# Biaxial strain in the (0001) plane and the band gap of BN (P6_3/mmc)

For BN (P6_3/mmc), the biaxial strain in the (0001) plane is sought at which the band gap equals 3.35 eV, with a tolerance of 0.02 eV. The values are obtained from calculations with LDA in FLEUR. The crystal structures used in these calculations had previously been relaxed with rev-vdW-DF2. Calculations can be performed only at the following settings: -3, -1.5, 0, +1.5 and +3 %.

The search begins at -1.5 %, where the result is 3.47 eV.
The value exceeds the target, but one run gives no indication of the direction to take. A second run at +1.5 % gives 3.24 eV.
According to a linear estimate from the last two runs, the target lies at about +0.1 %. The calculation is carried out at 0 %, the nearest available setting, and produces 3.36 eV.
This agrees with the target within the tolerance, so no further calculation is required.